Copper-doped crystals with a target substitution energy: a computational search

We search 9 copper-doped crystals for a substitution energy of 5.142 eV, allowing a tolerance of 0.080 eV. Each candidate is treated individually with VASP at the PBEsol level. Earlier calculations provide the distance to the site's neighbours for every candidate, as summarised in the following table.

| candidate | crystal structure | defect | mean distance to neighbours (Å) |
|---|---|---|---|
| ZnCdSeS | P3m1 | Cu-doped, cell of 36 atoms | 2.36 |
| Li3Mg2 | P3m1 | Cu-doped, cell of 40 atoms | 2.95 |
| YIr2 | cubic Laves | Cu-doped, cell of 24 atoms | 2.62 |
| ZnCdTeSe | R3m | Cu-doped, cell of 28 atoms | 2.45 |
| TiAu4 | I4/m | Cu-doped, cell of 30 atoms | 2.81 |
| MgZn2O3 | Cm | Cu-doped, cell of 36 atoms | 1.98 |
| ZnSnO3 | R-3 | Cu-doped, cell of 40 atoms | 2.13 |
| Fe2CoNi3B6 | Amm2 | Cu-doped, cell of 24 atoms | 2.17 |
| Co9S8 | Fm-3m | Cu-doped, cell of 34 atoms | 2.39 |

For copper-doped crystals, prior data suggest that the distance to the site's neighbours and the substitution energy move in opposite directions: a larger distance to the site's neighbours mostly coincides with a lower substitution energy. This relation is used to guide the search. The search starts with Cu-doped ZnCdTeSe, which gives 1.312 eV. The value lies below the target. The next candidate, Cu-doped MgZn2O3, has a smaller distance to the site's neighbours of 1.98 Å and gives 5.130 eV. Its result meets the target of 5.142 eV, so this is the crystal that was looked for.